At which biaxial strain in the (001) plane does the in-plane stress of Ga4TeSe2S (Cm) reach 0.833 GPa, within 0.200 GPa? This section answers the question with rev-vdW-DF2 calculations in VASP. You may choose only among -2.4, -1.2, +1.2 and +2.4 %, since no other settings can be run.

The first run, at +2.4 %, gives 1.670 GPa. To correct a value that is too high, we use the fact that more stretching needs more tensile stress. This leads to +1.2 %, and the run gives 0.877 GPa. With this result close enough to 0.833 GPa, the search ends after two runs.